# BaHfGe2Cl (Cc): finding the strain along [100] under uniaxial stress that gives the wanted mean nearest-neighbour distance

At what strain along [100] under uniaxial stress does the mean nearest-neighbour distance of BaHfGe2Cl (Cc) come to 2.7159 Å within 0.0004 Å? I determined this with r2SCAN calculations in GPAW 26.7.0. The available runs cover -2.4, -1.2, 0, +1.2 and +2.4 % and nothing in between.

Starting at 0 %, I obtain 2.7140 Å.
With the value too low, I used what is known from physics: stretching a crystal usually moves its atoms apart. That pointed me to +2.4 %, and the run gave 2.7169 Å.
A straight line through the last two runs reaches the target at about +1.6 %. The nearest setting available is +1.2 %, which gives 2.7160 Å.
That is within the tolerance, so I ended the search here after three runs.